For Si (diamond), the thickness of a hydrogen-capped film with (001) faces is sought at which the band gap equals 1.413 eV, with a tolerance of 0.050 eV. The values are obtained from calculations with r2SCAN in VASP. The calculations rest on crystal structures obtained beforehand by relaxation with PBEsol. Calculations can be performed only at the following settings: 5.4, 8.2, 10.9 and 13.6 Å.

An initial calculation at 13.6 Å yields 1.227 eV. At the limit of the range the value obtained was lower than required. The search therefore moves inward to 10.9 Å, for which the calculation gives 1.399 eV. The result is therefore close enough to the target of 1.413 eV, and the search ends after two runs.